**Tuning the elastic constant C11 of Zr2SN2 (P-3m1) by biaxial strain in the (0001) plane**

The target is an elastic constant C11 of 298 GPa for Zr2SN2 (P-3m1), with a tolerance of 4 GPa. The setting varied is biaxial strain in the (0001) plane, and each point is calculated with PBEsol in Quantum ESPRESSO 7.5. Only -1, 0, +1 and +2 % can be used as settings for the runs.

Starting from 0 % gives 288 GPa.

The value is below the target. To see the direction of change, the next run is at -1 %, which gives 306 GPa. No setting meets the target. Adjacent settings -1 % and 0 % give results on either side of 298 GPa, neither within the tolerance. With 306 GPa, -1 % is the closer of the two. A linear estimate between them places the target at about -0.6 %.